### Choosing the biaxial strain in the (001) plane that gives Si6Ge3Sn2C (Cm) its target volume per atom

Find the biaxial strain in the (001) plane that brings the volume per atom of Si6Ge3Sn2C (Cm) to 20.60 Å³ within 0.03 Å³. Calculations use r2SCAN in VASP. Restrict the search to -2.25, -1.5, -0.75 and 0 %, since these are the only settings at which runs can be carried out.

We start at 0 % and obtain 21.03 Å³. So far the result is too high, and stretching a crystal usually gives it more volume. This points to -1.5 %, where we obtain 20.59 Å³. This falls within the tolerance, which ends the search.